For SiO2 (C2/c), we search for the biaxial strain in the (001) plane that brings the mean nearest-neighbour distance to 1.616 Å, allowing a deviation of 0.001 Å. All runs use PBEsol in the unnamed code. Only the following settings are available for runs: -4.5, -3, -1.5 and 0 %.

Starting at 0 %, we find 1.618 Å.

Our current result is too high. We know that stretching a crystal usually moves its atoms apart, and this tells us to move to -3 %. There the value is 1.609 Å.

We now know the target lies between -3 % and 0 %. So we choose -1.5 % and obtain 1.613 Å.

We are left with two neighbouring settings, -1.5 % and 0 %, whose results bracket the target of 1.616 Å without either falling within the tolerance. The closer result belongs to 0 %: 1.618 Å. A straight line through both results meets the target at about -0.6 %.

For reference, all runs are collected in the following table in the order they were made.

| strain (%) | mean nearest-neighbour distance (Å) |
|---|---|
| 0 | 1.618 |
| -3 | 1.609 |
| -1.5 | 1.613 |